# Which thickness of a film with (110) faces gives GaN (rock salt) the surface energy we want

Take GaN (rock salt). Which thickness of a film with (110) faces gives it a surface energy of 2.37 J/m², to within 0.01 J/m²? We'll find out by running r2SCAN in VASP. We can't pick any setting we like. We can run at 4.5, 7.5, 10.5 and 13.4 Å, and only there.

First run: 13.4 Å. Result: 2.08 J/m². The first run used the extreme setting. Its value came out too low. That leaves one direction. We try 7.5 Å and get 2.17 J/m². That step went the right way, but not far enough. So we go further, to 4.5 Å. We get 2.38 J/m². Close enough to 2.37 J/m². We can stop.